### Search among crystals of space group I4_1md for a prescribed formation energy

The formation energy of 10 crystals of space group I4_1md is computed candidate by candidate at the MACE-MPA-0 level in MACE until a value of −1.3301 eV/atom within 0.0800 eV/atom is obtained.

The following table lists the candidates together with their mean nearest-neighbour distance, taken from earlier calculations.

| candidate | mean nearest-neighbour distance (Å) |
|---|---|
| NbN | 2.23 |
| HfTiO4 | 1.98 |
| TiSiO4 | 1.81 |
| TaN | 2.23 |
| NbAs | 2.62 |
| TiSnO4 | 1.98 |
| TaRhO4 | 1.99 |
| TiGeO4 | 1.91 |
| IrSnO4 | 2.03 |
| Ba2Te3 | 3.21 |

The choice of candidates is guided by earlier results for crystals of space group I4_1md, in which those with a larger mean nearest-neighbour distance mostly show a higher formation energy.

1. For TiSnO4, chosen as the starting candidate, the formation energy is found to be −2.4636 eV/atom.
2. As the result is too low, NbAs is calculated next, its mean nearest-neighbour distance of 2.62 Å being larger. It yields −0.6528 eV/atom.
3. The value exceeds the target, so a candidate with a smaller mean nearest-neighbour distance is chosen. For NbN (2.23 Å), −0.9914 eV/atom is obtained.
4. The result lies above the target, and the next candidate is therefore IrSnO4, whose mean nearest-neighbour distance is smaller at 2.03 Å. A value of −1.3049 eV/atom is obtained.

This crystal is therefore the one sought, and the search was ended after four runs.